The goal is a bulk modulus of 309.5 GPa, within 10.0 GPa. We test 12 crystals of three elements one by one, using PBEsol in the unnamed plane-wave code. Earlier calculations provide the following values of volume per atom.

| candidate | structure | volume per atom (Å³) |
|---|---|---|
| ThRu3Si2 | P6/mmm | 16.09 |
| Al4GaP5 | I-4 | 20.40 |
| Cs2SnCl6 | Fm-3m | 30.88 |
| ScAlN2 | P4/mmm | 9.91 |
| CuAgSn | R3m | 17.80 |
| ZrGeO4 | P4/nbm | 10.25 |
| CuAu2Sn3 | R-3c | 21.23 |
| Rb3W2Cl9 | P6_3/mmc | 26.80 |
| TaWN | P3m1 | 12.64 |
| TaNbC | P-3m1 | 13.72 |
| Ta2NbN3 | P-6m2 | 10.64 |
| LiGaO2 | P4_12_12 | 11.20 |

This trend holds for crystals of three elements in earlier results: a larger volume per atom mostly means a lower bulk modulus. It guides the next choice. The search begins with Ta2NbN3, which gives 355.0 GPa. Too high, so a crystal with a larger volume per atom is tried: TaNbC, at 13.72 Å³, which gives 252.8 GPa. By a straight line through the last two points, the target lies near a volume per atom of 12.01 Å³. We take TaWN, with 12.64 Å³, and obtain 315.8 GPa. The tolerance is met. The search is complete after three runs.